### Adjusting pressure to reach a target change in volume per atom in Ti3SbO2 (P-3m1)

This section finds the pressure at which the change in volume per atom of Ti3SbO2 (P-3m1) comes to -6.035 %, within 0.200 %, using calculations with r2SCAN in VASP. Calculations are available only at 3, 6, 9 and 12 GPa.

A first run at 3 GPa yields -1.708 %. At the first setting, which lies at the edge of the range, the value was too high. The search continues on the only side left, with 6 GPa, and the result is -3.265 %.

A straight line through the last two runs reaches the target at about 11.3 GPa. The nearest available setting is 12 GPa, which gives -6.018 %. That is close enough to the target of -6.035 %, and the search stops here.